I want the pressure that brings the band gap of Al2InP3 (P3m1) to 1.18 eV, within 0.01 eV, and I find it through PBE calculations in SIESTA. In this workflow I am limited to the settings 0, 2, 4, 6 and 8 GPa.

The first run, at 0 GPa, gives 1.33 eV. Because the first run, at the end of the range, gave a value that was too high, I could only move in one direction. I chose 2 GPa and obtained 1.26 eV. The straight line through the last two results crosses the target at about 4.3 GPa. At the nearest setting, 4 GPa, I get 1.19 eV. The value is within the tolerance, which completes the search in three runs.